The question is which strain along [001] under uniaxial stress brings the density of Sc3Al2InN6 (C2) to 5.14 g/cm³, within 0.01 g/cm³. It is answered with r2SCAN in VASP 6.6.1. The data set covers -3, -2, -1 and 0 % and no other settings.

The search begins at 0 %, with a result of 5.05 g/cm³.

The value so far is too low. Since stretching a crystal usually lowers its density, the next run uses -1 %. It gives 5.08 g/cm³.

A straight line through the last two runs reaches the target at about -3.0 %. The nearest available setting is -3 %. It gives 5.14 g/cm³.

The result is within the tolerance, so no further run is needed.

The table below lists all runs described above, in the order they were made.

<table>
<tr><th>strain (%)</th><th>density (g/cm³)</th></tr>
<tr><td>0</td><td>5.05</td></tr>
<tr><td>-1</td><td>5.08</td></tr>
<tr><td>-3</td><td>5.14</td></tr>
</table>